Dependence of the density of BeTe (zinc blende) on strain along [111] under uniaxial stress

The aim was to find the strain along [111] under uniaxial stress at which the density of BeTe (zinc blende) reached 5.21 g/cm³, within 0.01 g/cm³. This was determined by calculations with PBEsol in Quantum ESPRESSO 7.5. The calculations were restricted to -2, -1, 0, +1 and +2 %, and no other settings were available.

At 0 %, the initial calculation yielded 5.15 g/cm³.
The current value was too low, and because stretching a crystal usually lowers its density, the search turned to the side this implied. At -2 % the result was 5.21 g/cm³.
As this was within the tolerance, the search stopped at that point.